Screening crystals that contain nickel for a target mean nearest-neighbour distance

Which of 12 crystals that contain nickel reaches a mean nearest-neighbour distance of 2.3819 Å, within 0.0090 Å? We compute candidates one by one using MACE-MPA-0 in MACE 0.3.16.

Each candidate comes with a known mean atomic mass, as follows:

```
candidate,mean atomic mass (u)
NiCu2Pt (I4/mmm),95.2
Fe2Co3Ni2Pd (Pmm2),64.0
MgNiTe2 (P-4m2),84.5
Co2NiCu (I4/mmm),60.0
Ti4Ni4Si3Ge (Pm),48.6
Zn2GaNiSb2 (P-4m2),83.8
Al2NiS4 (C2/m),34.4
FeNi6Pt (P4/mmm),75.4
CoNi2O4 (spinel),34.3
Ni2CuIr (P4/mmm),93.3
Ni3RuSi3Ge (R3),54.3
Ni2RuSi (Heusler),61.6
```

Among crystals that contain nickel, a higher mean atomic mass mostly goes with a larger mean nearest-neighbour distance, according to earlier results. The search uses this to pick candidates. The calculation for MgNiTe2, our first pick, gives 2.5897 Å. Since the value is too high, we try Ni2RuSi, which has a lower mean atomic mass (61.6 u). Result: 2.4893 Å. The linear estimate from the last two results points to a mean atomic mass near 37.1 u. The closest remaining candidate is Al2NiS4, at 34.4 u. Result: 2.3780 Å. That settles it. This crystal is the one sought, found after three runs.